We want a crystal among 12 crystals of the Cu3Au type whose shear modulus is 17.8 GPa to within 3.0 GPa. Each candidate is calculated separately with rev-vdW-DF2 in VASP.

Known volumes per atom from earlier calculations, one per candidate:

```
candidate  volume per atom (Å³)
MnPt3                     14.87
NiPt3                     14.33
LiGa3                     16.60
Pd3Pt                     15.00
Cu3Pt                     12.72
MgGa3                     18.43
LuGa3                     18.27
NiPd3                     13.99
Zn3Mo                     14.19
TiZn3                     14.78
YGa3                      19.20
PtRu3                     13.94
```

Earlier calculations on crystals of the Cu3Au type show volumes per atom and shear moduli mostly moving in opposite directions: a larger volume per atom tends to come with a lower shear modulus. The search relies on this. The first candidate is NiPt3, with a shear modulus of 87.1 GPa. The result lies above the target. A crystal with a larger volume per atom comes next, LiGa3 (16.60 Å³), and gives 18.3 GPa. This crystal is the one that was looked for, so the search ends after two runs.